**Search among crystals that contain sulfur for a target minimum direct gap**

Runs with LDA in GPAW are used to find a crystal with a minimum direct gap of 1.37 eV, within 0.06 eV. There are 11 crystals that contain sulfur to choose from, and they are calculated one at a time. Before these calculations, all structures were relaxed with PBE. The following table gives the mean atomic mass of each candidate, known beforehand.

| candidate | mean atomic mass (u) |
|---|---|
| TaPb2BiS6 (C2/m) | 100 |
| InPS4 (I-4) | 46 |
| NaS (P-62m) | 28 |
| SnS2 (Fd-3m) | 61 |
| Cu3TeS3Cl (R3m) | 56 |
| KTaSO2 (P4/mmm) | 57 |
| Mg2TeS (P-4m2) | 52 |
| CsLiH4SO5 (Cm) | 21 |
| Al2SeS (Pmn2_1) | 41 |
| Cd2PbSe2S (I-4m2) | 104 |
| ZnBe3TeSe2S (Cm) | 51 |

For crystals that contain sulfur, earlier results link mean atomic mass and minimum direct gap. A higher value of one mostly comes with a lower value of the other. The choice of candidates follows this. Mg2TeS is calculated first. It gives 1.57 eV. The result is too high. So the search turns to a higher mean atomic mass. The choice is KTaSO2, at 57 u. Its result is 0.82 eV. This result is too low. A crystal with a lower mean atomic mass is therefore next. This is Cu3TeS3Cl, with a mean atomic mass of 56 u. It gives 0.84 eV. The mean atomic mass of the wanted crystal is expected between 52 u and 56 u. This follows from the results so far and the rule used in the search. No untried candidate falls between these values. The search closes after three runs. The nearest result is that of Mg2TeS, at 1.57 eV.